I want the density of ZrWN2 (P-6) to come to 10.78 g/cm³, within 0.03 g/cm³, and I search for the biaxial strain in the (0001) plane that achieves this with r2SCAN calculations in VASP. Runs are available at -3, -2, -1 and 0 % and at no other setting.

My first run, at 0 %, gives 10.69 g/cm³.
The current result is too low. I use the fact that stretching a crystal usually lowers its density to choose the side, and run -1 %. The result is 10.85 g/cm³.
Neither -1 % nor 0 % gives a result within the tolerance, although they are neighbours and 10.78 g/cm³ lies between their results. There is no setting in between to try. The closest is -1 %, at 10.85 g/cm³, and a straight line between the two results suggests about -0.6 %.